Which strain along [0001] under uniaxial stress brings the density of BN (wurtzite) to 3.46 g/cm³, within 0.01 g/cm³, can be answered with r2SCAN calculations in the unnamed code, and that is what was done here. The calculations can only be done at 0, +1, +2 and +3 %, not at values in between.

Starting at 0 %, the calculation yields 3.50 g/cm³. Because stretching a crystal usually lowers its density, a result that is too high points toward +1 %. Running that setting gives 3.46 g/cm³. The result is within the tolerance, which ends the search after two runs.